The task is to find the pressure at which the lattice parameter a of Y4SiO8 (C2/m) reaches 13.438 Å, within 0.009 Å, using PBEsol calculations in VASP. Runs are possible at 0, 1.5, 3 and 6 GPa only, so the answer has to be one of these settings.

Starting at 3 GPa, the calculation gives 13.527 Å.

The value so far is too high. Since pressure usually shortens the lattice parameters, the next setting is 6 GPa, which gives 13.436 Å.

Here the target of 13.438 Å is met within the tolerance, after two runs in total.

Exactly 13.438 Å would, by interpolation between the runs, correspond to about 5.93 GPa.